# Searching crystals of space group P4/mmm that contain oxygen for a given density

In this exercise we search among 11 crystals of space group P4/mmm that contain oxygen for one whose density is 5.20 g/cm³ within 0.10 g/cm³. Each candidate is calculated in turn with PBEsol in VASP.

The table below gives the mean atomic mass of each candidate, which is known in advance.

<table>
<tr><th>candidate</th><th>mean atomic mass (u)</th></tr>
<tr><td>Sr2HgPdO4</td><td>68.3</td></tr>
<tr><td>Ba2YAg3O6</td><td>65.3</td></tr>
<tr><td>TaO2F</td><td>58.0</td></tr>
<tr><td>SrHf2ZnO6</td><td>60.6</td></tr>
<tr><td>Zr2SnPbO6</td><td>60.4</td></tr>
<tr><td>ZrWO4</td><td>56.5</td></tr>
<tr><td>BaTiSO2</td><td>49.9</td></tr>
<tr><td>Sr2ZrTaO6</td><td>54.3</td></tr>
<tr><td>NaLaTi2O6</td><td>35.4</td></tr>
<tr><td>SrCaRu2O6</td><td>42.6</td></tr>
<tr><td>NaCaO2</td><td>23.8</td></tr>
</table>

Among crystals of space group P4/mmm that contain oxygen, earlier results show that a higher mean atomic mass mostly goes with a higher density. This trend helps us decide which candidate to try next.

1. For ZrWO4, our first candidate, the result is 9.13 g/cm³.
2. This is too high, so we turn to a crystal with a lower mean atomic mass: NaCaO2, whose mean atomic mass is 23.8 u. It gives 2.96 g/cm³.
3. A linear estimate from the last two points places the target at a mean atomic mass of roughly 35.7 u. We therefore take NaLaTi2O6 (35.4 u), the nearest of those left, and obtain 5.08 g/cm³.
4. The value lies below the target, so the next candidate should have a higher mean atomic mass. We take BaTiSO2, with 49.9 u, and obtain 5.20 g/cm³.

This crystal is therefore the one we were looking for.